We have 16 crystals that contain germanium. We want one whose mean nearest-neighbour distance is 3.02 Å, give or take 0.03 Å. Candidates are calculated one by one with rev-vdW-DF2 in Quantum ESPRESSO. The table below gives the known mean atomic mass of each candidate.

```
candidate,structure,mean atomic mass (u)
Sc2GeSb2S7,P-3m1,53
Ge2Sn2TeS3,Pm,76
CdGeS2,I4/mcm,62
YInGe2Te5,P3m1,110
GeSb4Te4,P-3m1,119
PdGeS3,C2/m,55
Ge2TeS,R3m,76
GeSnBi4Te8,C2/m,146
Ge3C2,Imm2,48
Ge3SnTe2S2,Pm,82
Ta2Ge2SnC,P3m1,106
PdGeTe3,C2/m,112
Ge2Sn2TeSe3,Pm,93
Ge4TeSe2S,Pm,76
ScGe2SbTe5,P3m1,106
TiAlGeN,P-6m2,40
```

Among crystals that contain germanium, a higher mean atomic mass mostly goes with a larger mean nearest-neighbour distance. We use this to choose the next candidate. CdGeS2 comes first. Its mean nearest-neighbour distance is 2.45 Å. A higher mean atomic mass should bring the value up. So we try GeSb4Te4, at 119 u. The result is 3.00 Å. So this crystal is the one sought. We stop here.